### Screening of crystals that contain lithium for a target maximum zone-centre phonon frequency without LO shift

Calculations with SevenNet-0+D3(BJ) in SevenNet 0.13.0 are used to find, among 11 crystals that contain lithium, a crystal whose maximum zone-centre phonon frequency without LO shift equals 323 cm⁻¹ to within 20 cm⁻¹. Only one candidate is calculated at a time. The candidates are listed below together with their volume per atom, taken from earlier calculations.

```json
[
  {"candidate": "Li2V4O11", "structure": "C2/m", "volume per atom (Å³)": 11.32},
  {"candidate": "LiGaBr4", "structure": "Cmmm", "volume per atom (Å³)": 25.64},
  {"candidate": "Li2AlGaO4", "structure": "C222_1", "volume per atom (Å³)": 10.90},
  {"candidate": "RbLiMn3O6", "structure": "C2", "volume per atom (Å³)": 12.74},
  {"candidate": "SrLi3ScTe4", "structure": "P-43m", "volume per atom (Å³)": 32.80},
  {"candidate": "LiBiO3", "structure": "R-3", "volume per atom (Å³)": 12.48},
  {"candidate": "SrLi3GaTe4", "structure": "P-43m", "volume per atom (Å³)": 30.73},
  {"candidate": "NaLiBi2O6", "structure": "R32", "volume per atom (Å³)": 12.98},
  {"candidate": "Li6LaYP4", "structure": "P2/m", "volume per atom (Å³)": 16.11},
  {"candidate": "LiInO2", "structure": "P4_12_12", "volume per atom (Å³)": 13.54},
  {"candidate": "KLiS2", "structure": "P3m1", "volume per atom (Å³)": 23.51}
]
```

Earlier results for crystals that contain lithium show that those with a larger volume per atom mostly have a lower maximum zone-centre phonon frequency without LO shift. This was used to guide the choice of candidates.

1. The first candidate is LiInO2, for which a maximum zone-centre phonon frequency without LO shift of 602 cm⁻¹ is obtained.
2. This result is too high, so a crystal with a larger volume per atom is taken next: KLiS2, with a volume per atom of 23.51 Å³. It gives 501 cm⁻¹.
3. Since the value is too high, the search moves to a larger volume per atom. For SrLi3GaTe4, with 30.73 Å³, 362 cm⁻¹ is obtained.
4. A straight line through the last two results places the target at a volume per atom of about 32.76 Å³. Of the remaining candidates, SrLi3ScTe4 (32.80 Å³) comes closest and gives 342 cm⁻¹.

This crystal is thus the one sought, and no further candidates were calculated. In total, four runs were made.